# Selection by lattice thermal conductivity at 300 K among crystals of space group P-43m

Of 14 crystals of space group P-43m, the one whose lattice thermal conductivity at 300 K equals 173.6 W/(m K) to within 6.0 W/(m K) is to be identified. Calculations are done singly, with PBEsol using VASP 6.6.1. For each candidate, the transverse speed of sound is available from earlier work and is summarised here.

\begin{tabular}{lr}
\hline
candidate & transverse speed of sound (km/s) \\
\hline
Mg3ZnSe4 & 2.136 \\
ZnHg3S4 & 1.656 \\
B4P3N & 7.708 \\
B4SbP3 & 5.658 \\
In4BiP3 & 2.121 \\
InB3N4 & 5.346 \\
Mg3HgSe4 & 1.792 \\
Al3GaP4 & 4.120 \\
Cd4Se3S & 1.691 \\
GaB3P4 & 5.687 \\
Ga4AsP3 & 3.359 \\
Al3BP4 & 4.823 \\
B4As3N & 5.376 \\
Al4Sb3P & 2.857 \\
\hline
\end{tabular}

In earlier work on crystals of space group P-43m, crystals with a higher transverse speed of sound have mostly shown a higher lattice thermal conductivity at 300 K. The next candidate is chosen with this in mind. Starting with B4SbP3, the result was 156.3 W/(m K). As the value is too low, the search moved to a higher transverse speed of sound, choosing GaB3P4 (5.687 km/s). The calculation gave 93.6 W/(m K). The rule of thumb did not hold for GaB3P4, whose result lies further from the target. The transverse speed of sound alone is not decisive, so the search proceeds. As the value is too low, the search moved to a higher transverse speed of sound, choosing B4P3N (7.708 km/s). The calculation gave 171.5 W/(m K). This identifies the crystal in question, and no further candidates were examined.